Using PBE in VASP, I went through 9 films with (111) faces one at a time to find one with an ionisation energy of 4.978 eV, allowing 0.100 eV.

Earlier calculations had given the band gap for every candidate, listed below.

| candidate | crystal structure | film | band gap (eV) |
|---|---|---|---|
| Mg2Sn(111) | antifluorite | 3.9 Å | 0.29 |
| Cu2O(111) | Pn-3m | 12.5 Å | 0.43 |
| CeO2(111) | fluorite | 6.3 Å | 1.77 |
| Ag2O(111) | Pn-3m | 5.6 Å | 0.69 |
| Rb2SnBr6(111) | Fm-3m | 6.4 Å | 1.73 |
| Na2Li4Te3(111) | – | 11 Å, Na at the surface | 1.63 |
| K2PtBr6(111) | Fm-3m | 18.3 Å | 1.27 |
| Cs2TeCl6(111) | Fm-3m | 12.5 Å | 2.83 |
| Rb2TiCl6(111) | Fm-3m | 11.8 Å | 2.24 |

Earlier results for films with (111) faces showed that those with a larger band gap mostly had a higher ionisation energy, so I used that to guide the choice.

1. The first candidate was K2PtBr6(111), and its ionisation energy came out as 6.250 eV.
2. Too high, so I moved to a smaller band gap and tried Mg2Sn(111), whose band gap is 0.29 eV. The result was 3.698 eV.
3. The last two points, on a straight line, pointed to a band gap of about 0.78 eV. Among the remaining crystals, Ag2O(111) with 0.69 eV was closest. It gave 5.413 eV.
4. A linear estimate from the previous two results put the target at a band gap near 0.59 eV. Next was Cu2O(111), whose band gap of 0.43 eV was the closest left, and it came out at 4.791 eV.

After four runs, I stopped the search with nothing found. The target was 4.978 eV. The results and the search rule put the wanted band gap between 0.43 eV and 0.69 eV, and no candidate left untried had a band gap there. The nearest we got was Cu2O(111), with 4.791 eV.